This section determines the share of S replaced by Te at which the mean nearest-neighbour distance of HfSn3S8 (single layer) reaches 2.9136 Å, within 0.0200 Å. The answer is obtained from r2SCAN calculations in VASP 6.6.1. The available runs are restricted to the settings 0, 25, 50, 75 and 100 %.

The search starts at 0 %, where the result is 2.5599 Å. Because the initial run was made at the extreme setting and its value was too low, the search could continue in one direction only. At 50 % the value is 2.6948 Å. The last step moved in the right direction but not far enough. The next run, at 75 %, goes further and gives 2.7572 Å. The direction of the last step was correct, but the target was not reached. Continuing to 100 % gives 2.9223 Å. With this result the target of 2.9136 Å is met within the tolerance, and the search ends.